# Search over biaxial strain in the (100) plane for a set band gap in Na2TiNiO4 (P2/m)

The target is a band gap of 1.012 eV for Na2TiNiO4 (P2/m), with a tolerance of 0.005 eV. The setting varied is biaxial strain in the (100) plane. Each run is a PBE calculation in GPAW. Calculations can be run at -0.75, 0, +0.75 and +1.5 % and at no other settings.

The first run, at 0 %, gives 0.946 eV.

The value lies below the target. A second point is needed. At +0.75 %, the result is 0.980 eV.

A straight line through the last two runs reaches the target at about +1.46 %. The nearest available setting is +1.5 %. It gives 1.012 eV.

This is within tolerance. The search ends at +1.5 %, with 1.012 eV, after three runs.